We look among 14 crystals that contain gallium for one with an effective hole mass of 2.56 mₑ, within 0.03 mₑ. The effective hole mass is calculated with r2SCAN in VASP, one candidate after another.

The following table gives the minimum direct gap for each candidate. All values come from earlier calculations.

| candidate | structure | minimum direct gap (eV) |
|---|---|---|
| Ga2BP3 | Imm2 | 1.4 |
| LiGaC | half-Heusler | 2.2 |
| CsGaCl3 | Fm-3m | 2.7 |
| AlGaIn3N5 | R3m | 0.6 |
| GaInSeS | Pmn2_1 | 2.0 |
| ScAl2GaSe6 | R3 | 1.3 |
| CaGaGeH | P3m1 | 1.4 |
| Al5GaAs6 | Cm | 1.9 |
| GaN | zinc blende | 2.1 |
| Al3Ga2Sb5 | Imm2 | 1.2 |
| KGaSiO4 | P6_3 | 4.7 |
| AlGaIn2Sb4 | Cm | 0.4 |
| Y3Sc2GaN6 | P3m1 | 1.4 |
| Al5GaN6 | P3m1 | 4.0 |

To guide the choice, we rely on earlier results for crystals that contain gallium: in these, a larger minimum direct gap is mostly found together with a larger effective hole mass.

We begin with ScAl2GaSe6, whose effective hole mass comes out at 0.86 mₑ. Too low. Following the rule of thumb, we move to a larger minimum direct gap and calculate KGaSiO4 (4.7 eV), which gives 2.56 mₑ. This crystal therefore meets the target of 2.56 mₑ within the tolerance, and the search ends after two runs.